I looked for the biaxial strain in the (010) plane at which Al2Ga2SbAs2P (Aem2) has a density of 4.46 g/cm³, within 0.01 g/cm³. The runs used GFN1-xTB in tblite 0.8.0. The calculations can only be done at -4.5, -3, -1.5 and 0 %, so those are the values to pick from.

I started at 0 %. That gave 4.38 g/cm³. So far the value is too low. Since stretching a crystal usually lowers its density, the next setting should be -3 %. It gives 4.54 g/cm³. From the last two runs, a linear estimate gives roughly -1.5 %. So I ran -1.5 %, the nearest setting. That gave 4.46 g/cm³. This lies within the tolerance of the target. The search took three runs.